Calculations with MACE-MPA-0 in MACE, made for one candidate at a time, are used to identify which of 16 crystals of four elements has a longitudinal speed of sound of 7.19 km/s, within 0.20 km/s.

The table below gives the mean atomic mass of each candidate, which is available in advance.

| candidate | mean atomic mass (u) |
|---|---|
| NaTi2BiO6 (P4/mmm) | 42.4 |
| ZrTiN2O (Cc) | 36.6 |
| Cs4Si2As3P (Cm) | 84.4 |
| Li2PbAsN (P4/mmm) | 62.0 |
| Zn4HgSe2S3 (R3m) | 71.6 |
| ZrHfGe2O8 (C222) | 45.2 |
| ZnSiBiSb (I2_12_12_1) | 106.1 |
| Co2Ni6Pd3Pt (Pmm2) | 82.0 |
| Zn5CdSeS5 (P3m1) | 56.5 |
| MnFeNi5Pd (P4/mmm) | 63.8 |
| Cs2SiAsP (Ima2) | 80.0 |
| VW2Si4Ge2 (Cm) | 75.1 |
| Sc2AlGaN4 (P4/mmm) | 30.3 |
| Al2Ga2Sb3As (Pm) | 79.2 |
| BaSrCu2Ge6 (Amm2) | 78.8 |
| ZrHfMo2N4 (P4/mmm) | 64.7 |

Previous results show a trend within crystals of four elements: a higher mean atomic mass mostly goes with a lower longitudinal speed of sound. The search uses this to choose.

The first candidate is Co2Ni6Pd3Pt, with a calculated longitudinal speed of sound of 5.30 km/s. This is too low, so a crystal with a lower mean atomic mass comes next: Li2PbAsN, whose mean atomic mass is 62.0 u. It gives 3.88 km/s. Against expectation from the mean atomic mass, the value for Li2PbAsN lies further from the target. Other factors evidently play a part, and the search continues. Since the result falls short of the target, the next candidate is Sc2AlGaN4, with a lower mean atomic mass of 30.3 u. Its result is 8.71 km/s. The last two results, on a straight line, point to a mean atomic mass near 40.3 u. Among the candidates not yet calculated, NaTi2BiO6 (42.4 u) lies nearest and gives 6.93 km/s. Joining the last two results by a straight line gives a mean atomic mass of roughly 40.6 u for the target. With a mean atomic mass of 36.6 u, ZrTiN2O is the closest of those left, and its result is 7.27 km/s. The result matches the target of 7.19 km/s within the tolerance, so this is the crystal that was looked for.